### Using the biaxial strain in the (11-20) plane to reach a target mean nearest-neighbour distance for TaNbAg2O6 (R3)

In this example, the question is at which biaxial strain in the (11-20) plane the mean nearest-neighbour distance of TaNbAg2O6 (R3) reaches 2.010 Å, within 0.001 Å. To answer it, we run calculations with PBEsol in the unnamed plane-wave code. For this question, the allowed settings are 0, +0.8, +1.6 and +2.4 %. A run at any other setting is not possible.

The first calculation, at 0 %, gives 2.016 Å. Because we started at an extreme setting and the result was too high, there is only one direction left to go. Next comes +0.8 %, which gives 2.010 Å. That is within the tolerance of the target, so the search is finished.